### Finding the strain along [0001] under uniaxial stress that gives ZnGeN2 (R3m) a set uniaxial stress

Find, with PBEsol in VASP, the strain along [0001] under uniaxial stress that gives ZnGeN2 (R3m) a uniaxial stress of 2.7 GPa within 0.6 GPa. Runs can be made at -2, -1, +1 and +2 % only.

First, at -1 %, the result is -2.9 GPa. More stretching needs more tensile stress. With the value too low, the search moves to +1 %, which gives 2.8 GPa. This matches 2.7 GPa within the tolerance. The search ends after two runs.